# The biaxial strain in the (001) plane at which Ga2AsP (P-4m2) reaches a given mean nearest-neighbour distance

To find the biaxial strain in the (001) plane at which Ga2AsP (P-4m2) has a mean nearest-neighbour distance of 2.361 Å (within 0.001 Å), calculations were run with PBEsol using VASP. Within this data set, results can only be looked up at -3, -2, -1 and 0 %.

The first setting tried is 0 %, and the result is 2.388 Å. At this point the value is too high. The search continues on the side given by the fact that stretching a crystal usually moves its atoms apart, which leads to -1 % and a result of 2.378 Å. From a straight line through the last two points, the target lies at about -2.7 %. The run at -3 %, which is closest to that, gives 2.361 Å. This meets the target of 2.361 Å within the tolerance. The search took three runs in total.